Locating the share of Ti replaced by V that yields a desired lattice parameter c for TiFe (CsCl type)

We determine the share of Ti replaced by V at which TiFe (CsCl type) attains a lattice parameter c of 5.0508 Å to within 0.0070 Å, using PBEsol in VASP 6.6.1. Only the settings 0, 33.3, 66.7 and 100 % are admissible for the calculations.

At 33.3 %, the initial calculation yields 5.0014 Å. This is too low, and one run does not show which direction raises it. A second run at 100 % gives 4.9153 Å. The last step went the wrong way, so 0 %, on the other side, is next. It gives 5.0487 Å. No further adjustment is required, as this result meets the tolerance.